Screening crystals of space group Imm2 that contain tellurium by their density

The task is to find, among 14 crystals of space group Imm2 that contain tellurium, one with a density of 5.6 g/cm³ (within 0.1 g/cm³). Candidates are calculated one by one using PBE in the unnamed plane-wave code. The table below gives the mean atomic mass of each candidate, which is known beforehand.

| candidate | mean atomic mass (u) |
|---|---|
| In2Te3 | 122.5 |
| ZnCd4Te5 | 115.3 |
| Cd2HgTe2Se | 126.6 |
| Cd5Hg2Te6Se | 129.1 |
| GaSbTeS2 | 76.6 |
| ZnCdHgTe3 | 126.9 |
| Mg5Hg2Te6Se | 97.7 |
| ReMoTe2S2 | 100.2 |
| ScSbTeS2 | 71.7 |
| CdHg4TeSe4 | 135.8 |
| Zn5TeSe3S | 72.3 |
| MnZn2Te3 | 94.7 |
| GeBi2Te2S2 | 115.7 |
| GeSb2Te2S2 | 90.8 |

The choice is guided by earlier results for crystals of space group Imm2 that contain tellurium. There, crystals with a higher mean atomic mass mostly had a higher density. First up is Cd5Hg2Te6Se, with a density of 6.1 g/cm³. The last result sits above the target. Next comes GeBi2Te2S2, with its lower mean atomic mass of 115.7 u, and it gives 5.6 g/cm³. That matches 5.6 g/cm³ within the tolerance, so this is our crystal.